### Target Fermi velocity among crystals that contain tungsten

The search covers 8 crystals that contain tungsten and looks for a Fermi velocity of 6.985 ×10⁵ m/s within 0.100 ×10⁵ m/s. Each candidate is calculated in turn with PBEsol+SOC in Elk. Before these calculations, each structure was relaxed with PBE. The mean atomic mass of each candidate is already known:

| candidate | structure | mean atomic mass (u) |
|---|---|---|
| WC | WC type | 97.9 |
| WS3 | ReO3 type | 70.0 |
| WMo | Cmmm | 139.9 |
| TiW | Cmmm | 115.9 |
| W2Mo | Fmmm | 154.5 |
| AlW | P4/mmm | 105.4 |
| WSe3 | ReO3 type | 105.2 |
| TaW2 | Fmmm | 182.9 |

The choice is guided by earlier results for crystals that contain tungsten: a higher mean atomic mass there mostly comes with a higher Fermi velocity.

The first candidate is TaW2, with a Fermi velocity of 7.520 ×10⁵ m/s. Since the value is too high, the next candidate is W2Mo, whose mean atomic mass is lower (154.5 u). Result: 6.966 ×10⁵ m/s. This is the crystal being looked for. The search ends after two runs.